**The strain along [0001] under uniaxial stress at which AlGaO3 (R-3) reaches the wanted volume per atom**

Our aim was to tune the strain along [0001] under uniaxial stress until the volume per atom of AlGaO3 (R-3) came within 0.01 Å³ of 9.27 Å³. All runs were done in UPET with PET-OMAD-S. The calculations could be done at -1.2, 0, +1.2 and +2.4 % only.

We started at 0 % and got 9.14 Å³. So far the value is too low. We know that stretching a crystal usually gives it more volume, so the next step was +1.2 %, which gave 9.20 Å³. Drawing a straight line through the last two results puts the target near +2.6 %, so we ran the closest available setting, +2.4 %, and got 9.26 Å³. That lies within the tolerance of the target, so no more runs are needed.